Finding the pressure that gives Cd5HgTe6 (C2/m) a set change in volume per atom

Find, with PBE in CP2K, the pressure that gives Cd5HgTe6 (C2/m) a change in volume per atom of −10.98 % within 0.30 %. The available settings are 1, 2, 3 and 4 GPa, and no others.

The run at 1 GPa comes out at −4.27 %. With the extreme setting the value is too high, which leaves settings on one side only. 2 GPa comes next and gives −7.01 %. The last two runs, joined by a straight line, point to about 3.4 GPa. At 3 GPa, the closest available, the result is −9.06 %. A linear estimate puts the target at about 3.9 GPa, so 4 GPa is next and gives −10.97 %. This is within the tolerance of the target, so the search ends.

In order, the runs were as follows.

| pressure (GPa) | change in volume (%) |
|---|---|
| 1 | −4.27 |
| 2 | −7.01 |
| 3 | −9.06 |
| 4 | −10.97 |